The task is to find the biaxial strain in the (001) plane at which C (diamond) has a volume per atom of 5.87 Å³. A deviation of 0.02 Å³ is allowed. Each run is a calculation with PBE, done in CP2K. The runs can be done at -1.6, -0.8, 0, +0.8 and +1.6 %. No other settings are possible.

First, a run at 0 %. This gives 5.71 Å³. The value so far is too low. We know that stretching a crystal usually gives it more volume. So the next setting is +0.8 %, on the side this points to. It gives 5.79 Å³. The last two runs define a straight line. On it, the target lies at roughly +1.60 %. The closest setting we can use is +1.6 %, which gives 5.87 Å³. This meets the target of 5.87 Å³ within the tolerance. The search took three runs.